At which biaxial strain in the (001) plane does the density of V2In2S3O3 (C2) come to 4.42 g/cm³, within 0.01 g/cm³? We answer this with CHGNet 0.3.0 calculations in the chgnet package. Runs are available at -0.8, 0, +0.8 and +1.6 % and at no other setting.

The search begins at -0.8 %, which gives 4.48 g/cm³. The value so far is too high. Since stretching a crystal usually lowers its density, the search moves to +0.8 %, which gives 4.42 g/cm³. The result lies within the tolerance, which ends the search after two runs.